We want to find the share of Au replaced by Ag at which MgAu (CsCl type) has a volume per atom of 17.335 Å³, to within 0.020 Å³, using PBEsol calculations in the unnamed plane-wave code. Calculations are available only at the following settings: 0, 25, 50, 75 and 100 %.

We begin at 50 % and obtain 17.435 Å³. The value is above the target, but a single run does not show the direction, so we try 75 % next and obtain 17.550 Å³. Following a straight line through the previous two results leads to about 28 %, so the next run is at 25 %. It gives 17.341 Å³. The result lies within the tolerance of the target value, so no further runs are needed.